Which of the 12 crystals that contain zirconium has a formation energy of −3.15 eV/atom, within 0.10 eV/atom? To answer this, candidates were calculated one after another with PBE in GPAW. Earlier calculations provide the volume per atom of each candidate. These are collected in the following table.

\begin{tabular}{lr}
\hline
candidate & volume per atom (Å³) \\
\hline
CaZrIn3Sn3 (P4mm) & 25.1 \\
ZrHfTiO6 (P3m1) & 10.5 \\
ZrTiO4 (I-4m2) & 13.1 \\
ZrPd5 (F-43m) & 16.6 \\
ZrV2Si6 (C222) & 14.2 \\
ZrO2 (P2\_1/c) & 11.9 \\
ScZrIr4 (F-43m) & 16.9 \\
ZrHf2Ti2N5 (Cm) & 11.1 \\
SrZrO3 (Imma) & 14.1 \\
ZrHf2SnO8 (I-42m) & 11.5 \\
ZrHf3N4 (Pm-3m) & 11.8 \\
Ca2ZrVS6 (P-3m1) & 22.7 \\
\hline
\end{tabular}

Among crystals that contain zirconium, earlier results show that a larger volume per atom generally goes with a higher formation energy. This trend guided the choice of candidates.

The search started with ZrPd5, yielding −0.42 eV/atom. To lower the value, a candidate with a smaller volume per atom was selected. ZrHf2Ti2N5, with 11.1 Å³, gave −1.67 eV/atom. The result lies above the target. The next candidate, ZrHfTiO6, has a smaller volume per atom (10.5 Å³) and gave −3.15 eV/atom. As the value lies within the tolerance, this is the crystal sought, found after three runs.